Adjustment of biaxial strain in the (001) plane to obtain a prescribed volume per atom for CsSnBrCl2 (P4/mmm)

For CsSnBrCl2 (P4/mmm), the biaxial strain in the (001) plane is varied until the volume per atom comes within 0.1 Å³ of 36.5 Å³, with each setting calculated in ABINIT at the PBEsol level. No setting other than 0, +1, +2 and +3 % can be used in a run.

The first run is made at 0 % and gives 35.5 Å³. Because stretching a crystal usually gives it more volume and the current value is too low, +1 % is chosen for the next run. It yields 36.1 Å³. A linear estimate places the target at about +1.7 %. Since +2 % is the nearest setting available, the next run is made there, with a result of 36.7 Å³. The target of 36.5 Å³ is bracketed by the results for +1 % and +2 %, two adjacent settings, and no further setting can be tried. Since neither result is within the tolerance, the search is ended without a match. The closest result, 36.7 Å³, belongs to +2 %. Interpolating linearly gives about +1.7 % for the target.